**Finding the biaxial strain in the (0001) plane at which LiTi2BiO6 (R3) reaches a target strain normal to the plane**

The strain normal to the plane of LiTi2BiO6 (R3) depends on the biaxial strain in the (0001) plane. Using r2SCAN in VASP 6.6.1, we search for the setting that brings it to -0.9 %, within 0.1 %. Only the settings -2, -1, +1 and +2 % can be used in the calculations.

The run at +1 % serves as a starting point and gives -0.5 %.

Because the current value is too high and a crystal that is stretched in a plane usually gets thinner across it, the setting is moved accordingly. The run at +2 % gives -0.9 %.

This result lies within the tolerance of the target, and the search ends here.